At which biaxial strain in the (010) plane does the mean nearest-neighbour distance of PdPt3Si3Ge (Pm) come to 2.434 Å, within 0.001 Å? I used PET-MAD-S 1.6 calculations in UPET to find out. Only the settings -0.5, 0, +0.5 and +1 % are open to calculation here.

A first calculation at 0 % gives 2.437 Å.
The current value is too high. From physics, stretching a crystal usually moves its atoms apart. The next setting is therefore −0.5 %, and there the value is 2.434 Å.
The result meets the target of 2.434 Å within the tolerance, so the search ends after two runs.